Target for this search: a lattice parameter a of 4.055 Å for Si5Ge2Sn3 (R3m), within 0.006 Å, set by choosing the pressure. The runs are done with GFN1-xTB in tblite 0.8.0. For now, the runs are limited to the settings 0, 1.5, 3 and 6 GPa.

Starting at 0 GPa, the calculation gives 4.123 Å. Our value at this stage is too high, and pressure usually shortens the lattice parameters. The next setting is therefore 3 GPa, with a result of 4.059 Å. That is close enough to 4.055 Å, and the search stops after two runs.